Dependence of the mean nearest-neighbour distance of AlNi (CsCl type) on pressure

This section finds the pressure giving AlNi (CsCl type) a mean nearest-neighbour distance of 2.4707 Å, within 0.0010 Å, using MACE-MPA-0 calculations in MACE 0.3.16. Calculations are available only at 0, 1.5, 3 and 6 GPa.

Starting value: 2.4982 Å at 0 GPa. Value so far: too high. Physically, pressure usually brings the atoms closer together. The search therefore moves to 3 GPa, with the result 2.4842 Å. The last two runs, joined by a straight line, give an estimate of 5.9 GPa. At 6 GPa, the nearest setting available, the result is 2.4714 Å. This is within the tolerance, and the search ends.

Each run is given below, in the sequence in which it was carried out.

| pressure (GPa) | mean nearest-neighbour distance (Å) |
|---|---|
| 0 | 2.4982 |
| 3 | 2.4842 |
| 6 | 2.4714 |